Searching crystals that contain antimony for a set band gap

Among 14 crystals that contain antimony, the aim was a band gap of 1.32 eV to within 0.10 eV. Each candidate was calculated in turn with HSE06 in VASP. The structures had been relaxed beforehand with r2SCAN.

Each candidate's mean atomic mass, known beforehand, is listed here.

\begin{tabular}{lrr}
\hline
candidate & structure & mean atomic mass (u) \\
\hline
AlInSbN & P-4m2 & 69.4 \\
MgSb2O6 & P4\_2/mnm & 40.4 \\
Al2GaSbAs2 & I-4m2 & 65.9 \\
Cs2NbSbO6 & Fm-3m & 57.6 \\
Al3InSb4 & Amm2 & 85.4 \\
Ga6SbAs3P2 & P3m1 & 68.9 \\
GaIn5Sb6 & P3m1 & 114.5 \\
Al4SbAs3 & Amm2 & 56.8 \\
In2SbAs & P3m1 & 106.6 \\
Al3GaSbAs3 & Amm2 & 62.1 \\
InGeSnSb3Te8 & Pm & 120.9 \\
Al4InSb5 & R3m & 83.2 \\
Zn2SnPbSb2As2 & C2 & 106.3 \\
MgGeSbAs & Ama2 & 73.4 \\
\hline
\end{tabular}

For crystals that contain antimony, a higher mean atomic mass had mostly come with a smaller band gap in earlier results, so the search followed that trend.

The search began with InGeSnSb3Te8, at 0.00 eV. To bring the value up, we picked Al3InSb4, with a lower mean atomic mass of 85.4 u, and obtained 1.46 eV. Since the result was too high, we chose Zn2SnPbSb2As2, with a higher mean atomic mass of 106.3 u. It gave 0.00 eV. The results from three runs and the search rule narrowed the mean atomic mass of the wanted crystal to between 85.4 u and 106.3 u. No untried candidate fell inside those bounds, so the search ended without a find. The closest value obtained was 1.46 eV, for Al3InSb4.